Goal: find the strain along [001] under uniaxial stress at which SnSiO4 (C2) has a volume per atom of 18.526 Å³, within 0.020 Å³. We use PBEsol calculations in VASP. Values are available at 0, +1, +2 and +3 %. Other settings have no entries.

The first run, at +1 %, gives 18.274 Å³. So far the result is too low. We know that stretching a crystal usually gives it more volume. This points to +3 %, which gives 18.532 Å³.

This is within the tolerance. The search ends here. Interpolating between the runs gives about +2.95 % for exactly 18.526 Å³.